# SnO (P4/nmm): choosing the biaxial strain in the (001) plane to reach a target mean nearest-neighbour distance

We want to find the biaxial strain in the (001) plane at which SnO (P4/nmm) has a mean nearest-neighbour distance of 2.2795 Å, give or take 0.0020 Å. The runs use PBE+D3(BJ) in VASP 6.6.1. Keep in mind that calculations can be run only at 0, +1.2, +2.4 and +3.6 %, so the answer has to be one of these settings.

A first run at 0 % yields 2.2433 Å.
The result so far is too low, and stretching a crystal usually moves its atoms apart. On that basis the search continues with +2.4 %, which returns 2.2665 Å.
A linear estimate from the last two runs puts the target near +3.7 %. We run at +3.6 %, the closest setting available, and get 2.2782 Å.
Since this is within the tolerance, we stop here.